# Target mean nearest-neighbour distance of ScTaN2 (P6_3/mmc): search over shear strain between [0001] and [1-100]

Which shear strain between [0001] and [1-100] gives ScTaN2 (P6_3/mmc) a mean nearest-neighbour distance of 2.1907 Å, within 0.0020 Å? This is determined with PET-OMat-S in UPET. No settings other than 0, +1.5, +3 and +4.5 % are available for runs.

First run at 0 %: 2.2167 Å. Run one, at the limit of the range, gave too high a value, which leaves the settings on one side. Of these, +3 % is next and yields 2.1899 Å.

That is close enough to the target, so the search stops here. By interpolation, exactly 2.1907 Å corresponds to about +2.91 %.